## Search over biaxial strain in the (001) plane for the target volume per atom of Al2In4PN5 (Cm)

The goal is the biaxial strain in the (001) plane that brings the volume per atom of Al2In4PN5 (Cm) to 15.72 Å³, with a tolerance of 0.04 Å³. The runs use PBEsol in VASP. Only the settings 0, +1.2, +2.4 and +3.6 % are available for runs.

The search begins at 0 %, with a result of 15.02 Å³. The current result is too low, and stretching a crystal usually gives it more volume. The next run therefore uses +1.2 % and yields 15.26 Å³.

A straight line through the two latest results meets the target near +3.5 %, so the next run uses +3.6 % and returns 15.72 Å³. This value falls within the tolerance, and the search concludes.